Matching a wanted effective hole mass among crystals of space group R3

Among 9 crystals of space group R3, one is sought whose effective hole mass is 1.2 mₑ, within 0.1 mₑ. Each candidate is calculated in turn, using r2SCAN in VASP 6.6.1. Earlier calculations give the band gap for every candidate. They are listed below.

```
candidate	band gap (eV)
Li4Ta3NbO12	4.10
Sc2AlGaO6	4.89
Ag3SI	0.96
LaYAl2O6	4.62
Zn3SeS2	2.36
ScInBi2O6	3.38
LuAlGa2Se6	0.77
ScGa5N6	2.59
NaTi2BiO6	3.03
```

The choice is guided by earlier results. For crystals of space group R3, those with a larger band gap mostly show a larger effective hole mass.

The first calculation is for LaYAl2O6. Its effective hole mass is 1.9 mₑ.

This is too high. So the next candidate should have a smaller band gap. It is ScInBi2O6, with a band gap of 3.38 eV. It gives 3.2 mₑ.

The value for ScInBi2O6 does not follow the rule of thumb. It moved away from the target. Other factors besides the band gap matter. The search continues. We're above the target, so we pick Ag3SI, whose band gap of 0.96 eV is smaller. That gives 1.2 mₑ.

This is the crystal that was looked for. The search ends here.